# Search over share of Ti replaced by Hf for a target lattice parameter a in TiH2 (I4/mmm)

The aim is to determine the share of Ti replaced by Hf for which TiH2 (I4/mmm) attains a lattice parameter a of 3.3850 Å, within a tolerance of 0.0200 Å. The calculations are carried out in SIESTA with LDA. Calculations are available only at the following settings: 25, 50, 75 and 100 %.

The initial setting is 25 %, and the corresponding result is 3.1697 Å. At the extreme setting used first, the value was too low. This leaves only the settings on one side to be tried. The run at 75 % gives 3.3557 Å. Although the last step brought the value closer to the target, it was insufficient, and a run at 100 %, further along, follows. It yields 3.4372 Å. Although the target of 3.3850 Å lies between the results for 75 % and 100 %, two adjacent settings, neither result is within the tolerance, and no further setting remains. Of the two, 75 % is closer, with 3.3557 Å. A linear estimate places the target at about 84 %.